# Dependence of the maximum zone-centre phonon frequency without LO shift of Sn2CO2 (single layer) on the biaxial strain in its plane and search for a target value

The question addressed here is which biaxial strain in its plane yields a maximum zone-centre phonon frequency without LO shift of 631.81 cm⁻¹ for Sn2CO2 (single layer), within 3.00 cm⁻¹. It is answered by WC calculations in SIESTA. Only the settings 0, +1.5, +3 and +6 % could be sampled in the runs.

The search is started at 0 %, which yields 684.37 cm⁻¹.

Since the value at the extreme setting used first was too high, the search was continued on the only remaining side, with +3 %. A value of 643.42 cm⁻¹ was obtained.

The target has not yet been reached in the direction taken, and the search is continued at +6 %, where 629.86 cm⁻¹ is obtained.

This result meets the target within the tolerance. The search was accordingly concluded, three runs having been made in all.

In the following table, every run described above is reported in the order of execution.

| strain (%) | max. phonon at Γ, no LO shift (cm⁻¹) |
|---|---|
| 0 | 684.37 |
| 3 | 643.42 |
| 6 | 629.86 |